For LiBS2 (P3m1), we vary the strain along [0001] under uniaxial stress until the uniaxial stress matches 1.0 GPa within 0.3 GPa. All runs use LDA in VASP 6.6.1. The available settings are limited to -2, -1, +1 and +2 %.

Our starting point is +2 %, with a result of 2.4 GPa.

The current value is too high. Since more stretching needs more tensile stress, the next run uses +1 % and gives 1.2 GPa. The result meets the target of 1.0 GPa within the tolerance, so the search stops after two runs.